Which of 13 crystals that contain aluminium has a minimum direct gap of 3.3 eV, within 0.2 eV? Candidates are calculated one after another with GLLB-SC in GPAW. Relaxation of the crystal structures had been carried out with PBEsol in advance.

For each candidate, the known mean atomic mass is given in the following table.

\begin{tabular}{lr}
\hline
candidate & mean atomic mass (u) \\
\hline
TaAlO4 (P2/c) & 45.32 \\
AlGaIn2N4 (I-4) & 47.80 \\
LiAlO2 (R-3m) & 16.48 \\
Al2AsP (P3m1) & 39.96 \\
ScAl2GaN4 (P-42m) & 28.08 \\
Al2GaSb3 (Imm2) & 81.49 \\
ZnAl2O4 (spinel) & 26.19 \\
AlIn2As3 (P3m1) & 80.23 \\
AlIn2P3 (P3m1) & 58.26 \\
AlCuGeSe4 (I-4) & 68.43 \\
AlIn2Sb3 (P3m1) & 103.65 \\
Al3SbP2 (I-4m2) & 44.11 \\
AlGa3P4 (I-42m) & 45.01 \\
\hline
\end{tabular}

Earlier results for crystals that contain aluminium show that those with a higher mean atomic mass mostly have a smaller minimum direct gap. This is used to guide the choice of candidates.

1. First, Al3SbP2 is calculated. Its minimum direct gap is 2.1 eV.
2. The result is too low. ScAl2GaN4, whose mean atomic mass is lower at 28.08 u, follows and gives 5.3 eV.
3. The linear estimate based on the last two results is a mean atomic mass of 38.10 u. Al2AsP, with 39.96 u, is the closest candidate left, and 3.3 eV is obtained.

The search among the crystals ends here, since this one fulfils the condition.